The goal is a crystal with a maximum zone-centre phonon frequency without LO shift of 874.17 cm⁻¹, within 20.00 cm⁻¹. The candidates are 11 crystals of space group R3. We compute them one after another with MACE-MPA-0 in MACE.

Earlier calculations give the mean nearest-neighbour distance of each candidate, as listed below.

```
candidate  mean nearest-neighbour distance (Å)
Fe4Si3Sn                                  2.35
NbAlCd2S6                                 2.42
Lu2MgHfO6                                 2.09
Al3GaS6                                   2.39
Ni4Si3Sn                                  2.37
CaSc2SnO6                                 2.10
Ag6SbPSe6                                 2.54
ScGaO3                                    2.00
NiPd3Si4                                  2.43
InCuGe2O6                                 1.95
Nb2GeO6                                   1.92
```

Previous results on crystals of space group R3 indicate that the maximum zone-centre phonon frequency without LO shift is mostly lower where the mean nearest-neighbour distance is larger. The search relies on this trend. The search begins with Al3GaS6. Its maximum zone-centre phonon frequency without LO shift is 360.85 cm⁻¹. This falls short of the target. The next candidate has a smaller mean nearest-neighbour distance. We choose InCuGe2O6, with 1.95 Å, which yields 602.64 cm⁻¹. The result is too low. We therefore pick a crystal with a smaller mean nearest-neighbour distance: Nb2GeO6, at 1.92 Å. It gives 902.00 cm⁻¹. A total of three runs did not yield the wanted crystal. The search rule, together with these results, points to a mean nearest-neighbour distance between 1.92 Å and 1.95 Å. None of the untried candidates has a mean nearest-neighbour distance within these bounds. The result closest to the target was that of Nb2GeO6, at 902.00 cm⁻¹.